For Li8ZrO6 (R-3), the question is which shear strain between [11-20] and [1-100] yields a band gap of 6.896 eV, within 0.005 eV. The answer is sought through HSE06@PBE calculations performed with GPAW. The geometries were not optimised in these runs but taken from relaxations performed with PBEsol. The runs were restricted to 0, +1.8, +3.6 and +5.4 %, and no other settings can be evaluated.

Starting at 0 %, the value obtained is 7.002 eV.

An extreme setting was used for the first run, and the resulting value exceeded the target. The remaining settings all lie on one side of it. Of these, +1.8 % came next and gave 6.974 eV.

From the last two runs, a linear estimate puts the target at approximately +6.8 %. The nearest setting that can be used is +5.4 %, which gives 6.896 eV.

This meets the target within the tolerance. The search concludes after three runs.